### Finding the biaxial strain in the (001) plane that gives TaC (rock salt) a target strain normal to the plane

The aim is to find the biaxial strain in the (001) plane at which TaC (rock salt) has a strain normal to the plane of -0.239 % to within 0.040 %, using PBEsol in SIESTA. We can carry out calculations at -1.6, -0.8, +0.8 and +1.6 %, and at no other settings.

The run at -0.8 % comes out at 0.201 %. The value so far is too high. Since a crystal that is stretched in a plane usually gets thinner across it, the next run uses +1.6 %, which gives -0.461 %. The last two points, joined by a straight line, meet the target at about +0.80 %. We used +0.8 %, the nearest setting, which gives -0.223 %. That meets the tolerance, and the search finishes after three runs.